Searching crystals of two elements for a crystal with the band gap I need

Here 11 crystals of two elements are screened for a band gap of 0.52 eV, with a tolerance of 0.10 eV, by calculating one candidate after the other with TPSS in Quantum ESPRESSO. These calculations start from structures that had already been relaxed with r2SCAN. Each candidate comes with a known mean atomic mass, listed here.

```
candidate	mean atomic mass (u)
Cr2O3 (R-3c)	30.4
CdF2 (P3_121)	50.1
TaMo3 (Cu3Au type)	117.2
CdF2 (fluorite)	50.1
W3Mo5 (Cmm2)	128.9
ZrAg (R-3m)	99.5
ScH2 (fluorite)	15.7
LiF (CsCl type)	13.0
K3P (P6_3/mmc)	37.1
RuP2 (Pnnm)	54.3
HfB (rock salt)	94.7
```

Since earlier results for crystals of two elements show that a higher mean atomic mass mostly comes with a smaller band gap, that relation is used to decide which candidate to try. The first candidate is W3Mo5, and its band gap comes out at 0.00 eV. As the result lies below the target, the search continues with TaMo3, where the mean atomic mass is lower at 117.2 u, and obtains 0.00 eV. The value falls short, so the next choice is ZrAg, whose mean atomic mass of 99.5 u is lower. Its result is 0.00 eV. That is too low, so the next candidate should have a mean atomic mass that is lower: HfB, with 94.7 u. It gives 0.00 eV. Being too low, this calls for a candidate with a mean atomic mass that is lower. RuP2, at 54.3 u, gives 0.48 eV. This is the crystal we were looking for, so the search stops here.